Calculations with MACE-MPA-0+D3(BJ) in MACE 0.3.16 are used to find a suitable share of S replaced by Te for GaInS2 (R3m). The target is a volume per atom of 31.26 Å³. The tolerance is 0.40 Å³. The available settings are limited to 0, 25, 50, 75 and 100 %.

At 50 %, the first run gives 26.90 Å³. The first value falls short of the target. To find the direction, a second run is made at 75 %. Its result is 29.41 Å³. The last two results define a straight line. This line meets the target at about 93 %. The next run uses the nearest setting, 100 %, and gives 31.42 Å³. The result matches the target of 31.26 Å³ within the tolerance. No further runs are needed.